# The electron affinity of Li2HfF6 (P-31m) as we varied the thickness of a film with (10-10) faces

What we set out to find was the thickness of a film with (10-10) faces that brought the electron affinity of Li2HfF6 (P-31m) to 0.91 eV within 0.01 eV, using r2SCAN calculations in GPAW. The geometries came from an earlier relaxation with PBEsol. Only the settings 4.3, 8.6, 12.9 and 17.2 Å are admissible for the calculations.

Our first try was at 17.2 Å, which came out at 0.93 eV. That first run, at the outermost setting, gave a value that was too high. Nothing lay past it, so we went the other way to 12.9 Å, and the result was 0.91 eV. This was close enough to 0.91 eV, so no further runs were needed.